The aim is the biaxial strain in the (001) plane that brings the volume per atom of Pd (fcc) to 14.76 Å³ within 0.01 Å³. The calculations use MEAM in LAMMPS 22 Jul 2025. Calculations are available only at 0, +0.75, +1.5 and +2.25 %.

The first run, at +1.5 %, gives 14.81 Å³. The value so far is too high. Since stretching a crystal usually gives it more volume, the next run used +0.75 %, which gave 14.76 Å³. The result meets the target of 14.76 Å³ within the tolerance, ending the search after two runs.